Among 14 crystals with the Heusler structure, I searched for one whose lattice parameter a equals 6.35 Å to within 0.02 Å, using PBEsol calculations in SIESTA 5.4.2, one candidate at a time. The mean atomic mass of each candidate is already known and is listed in the following table.

| candidate | mean atomic mass (u) |
|---|---|
| ZnNi2Pb | 97 |
| TiNi2Sn | 71 |
| Ta2GaMo | 132 |
| AlGaNi2 | 54 |
| NaLi2P | 17 |
| HfZnAu2 | 159 |
| TiAlCu2 | 50 |
| Lu2MgTa | 139 |
| ZrGaNi2 | 70 |
| Al2NiRh | 54 |
| TaAgRu2 | 123 |
| ZrAlPd2 | 83 |
| ZrAlCu2 | 61 |
| LiNi2Sn | 61 |

Earlier results for crystals with the Heusler structure show that those with a higher mean atomic mass mostly have a larger lattice parameter a. I used this to guide the choice of the next candidate.

1. The first candidate is ZrGaNi2, whose lattice parameter a comes out as 6.03 Å.
2. Because this is too low, I picked ZnNi2Pb next, with a higher mean atomic mass (97 u). The calculation yields 6.11 Å.
3. Since the result falls short of the target, the next candidate has a higher mean atomic mass. I took TaAgRu2 (123 u) and obtained 6.24 Å.
4. Linearly, the last two results suggest a mean atomic mass of roughly 145 u. The nearest remaining candidate, Lu2MgTa (139 u), gives 7.07 Å.
5. From a linear estimate based on the last two results, the target corresponds to a mean atomic mass near 125 u. The closest remaining candidate is Ta2GaMo, with 132 u. Its result is 6.39 Å.

Based on the results so far and the rule that guided the search, the crystal I was looking for should have a mean atomic mass between 123 u and 132 u. None of the candidates I had not yet tried falls in that range, so I ended the search after five runs. The closest result was that of Ta2GaMo, with 6.39 Å.